**Tuning the mean nearest-neighbour distance of In2AsP (P-4m2) by shear strain between [110] and [001]**

The shear strain between [110] and [001] at which the mean nearest-neighbour distance of In2AsP (P-4m2) equals 2.569 Å within 0.001 Å is sought. Calculations are carried out with PBEsol in GPAW. Runs are restricted to the settings 0, +1.2, +2.4 and +3.6 %.

At 0 %, a value of 2.572 Å is obtained in the first run. With the first run made at a limit of the range and its value too high, settings on only one side are left for consideration. +2.4 % is selected next. The result is 2.566 Å. A straight line through the last two runs reaches the target at about +1.2 %. The nearest available setting, +1.2 %, is used next and gives 2.569 Å. The search therefore ends, the target of 2.569 Å having been reached within the tolerance after three runs.